The task: find the biaxial strain in the (001) plane at which AlFe (CsCl type) has an in-plane stress of -5.04 GPa, give or take 0.40 GPa. Each trial is a PBE calculation run in GPAW. The available settings are limited to -2, -1, +1 and +2 %.

We start at +1 %. The result is 2.16 GPa. So far the result is too high. Here it helps that more stretching needs more tensile stress. Following that, we move to -1 %, which gives -2.39 GPa.

Drawing a straight line through the last two points, we expect the target near -2.2 %. We run the closest setting, -2 %, and get -4.86 GPa. That is within the tolerance of the target, so no further runs are needed.